For ReWO6 (P4/mmm), we look for the strain along [001] under uniaxial stress at which the density comes to 7.055 g/cm³, within 0.009 g/cm³. Each run is a calculation with PET-OMAD-S in UPET. Calculations are available only at the following settings: 0, +1, +2 and +3 %.

The search begins at 0 %, where the result is 7.172 g/cm³.
The value so far is too high. Since stretching a crystal usually lowers its density, the next setting should lie on the side this indicates, so we try +1 %. It gives 7.111 g/cm³.
A straight line through the last two runs reaches the target at about +1.9 %. The nearest available setting is +2 %, which gives 7.051 g/cm³.
This lies close enough to the target, and we stop here.